## The pressure that gives Al2CoRu (Heusler) a chosen lattice parameter a

The target is a lattice parameter a of 5.7236 Å for Al2CoRu (Heusler), within 0.0080 Å. The setting to vary is pressure. Each run uses PBEsol in VASP 6.6.1. The settings at which a calculation may be performed are restricted to 0, 5, 10, 15 and 20 GPa.

Start at 0 GPa. The result is 5.8129 Å.

So far the result was too high. It is known that pressure usually shortens the lattice parameters. That pointed to 10 GPa as the next setting. The run gave 5.7277 Å. This result is within the tolerance. In total the search used two runs.